At what pressure does the lattice parameter a of Al2NiCuRu2 (P4mm) come to 2.9037 Å, within a tolerance of 0.0040 Å? Calculations with PET-OMAD-S in UPET 0.3.1 are used to find out. Calculations for this entry are available only at 0, 5, 10 and 20 GPa.

The first run, at 0 GPa, gives 2.9511 Å.
So far the result is too high. It is known that pressure usually shortens the lattice parameters, so 10 GPa is the natural next step, and it gives 2.9034 Å.
The value is close enough to the target of 2.9037 Å, which ends the search after two runs.
Exactly 2.9037 Å would correspond, by interpolation between the runs, to about 9.94 GPa.